The question addressed here is which share of W replaced by Mo gives WO3 (P4/ncc) a mean nearest-neighbour distance of 1.7881 Å, to within 0.0020 Å. Runs are carried out with HSE06 in the unnamed plane-wave code. Runs may be carried out at 0, 25, 50, 75 and 100 %, and at no other settings.

Run one is made at 100 % and gives 1.7761 Å.

The first run was made at one end of the range of settings, and its value came out too low. Only settings on one side of it therefore remain, so 50 % was run next, giving 1.7890 Å.

With this the target of 1.7881 Å is met to within tolerance, and no further runs are needed.